We sought, among 14 crystals that contain cadmium, a crystal with an effective hole mass of 0.38 mₑ to within 0.08 mₑ. Candidates were calculated one after another with PBE using SIESTA. All structures used here were relaxed beforehand with r2SCAN.

For each candidate, the band gap is already available from earlier calculations and is given in the table below.

| candidate | structure | band gap (eV) |
|---|---|---|
| Cs2CdPbBr6 | P4/mmm | 0.788 |
| ZnCd5Te6 | P31m | 0.852 |
| MgZrCdGeO6 | R3 | 3.126 |
| MgHfCdGeO6 | R3 | 3.056 |
| CaY4CdSe8 | F-43m | 1.321 |
| Zn2CdSe3 | P3m1 | 0.964 |
| MgCdSiGeO6 | R3 | 2.686 |
| MnCd3Te4 | Pmm2 | 1.032 |
| MnCd3S4 | Pmm2 | 1.224 |
| Y2CdSe4 | spinel | 0.631 |
| Zn4CdS5 | P3m1 | 1.663 |
| Mg3Zn2Cd3O8 | Pmm2 | 0.978 |
| MgCdGeSnO6 | R3 | 1.588 |
| Cd2HgSeS2 | Cm | 0.511 |

Earlier results establish a tendency within crystals that contain cadmium: those with a larger band gap mostly have a larger effective hole mass. The candidates were chosen with this in mind.

1. For Cs2CdPbBr6, the first candidate, the calculation yields 0.21 mₑ.
2. To raise the result, we selected a crystal with a larger band gap: Mg3Zn2Cd3O8, at 0.978 eV. Its calculation yields 1.97 mₑ.
3. A straight line through the two most recent results meets the target at a band gap near 0.806 eV. The nearest remaining candidate, ZnCd5Te6 with 0.852 eV, gives 0.20 mₑ.
4. The value lies below the target. The next candidate, Zn2CdSe3, has a larger band gap of 0.964 eV and gives 0.31 mₑ.

With the tolerance met, this crystal is identified as the one sought.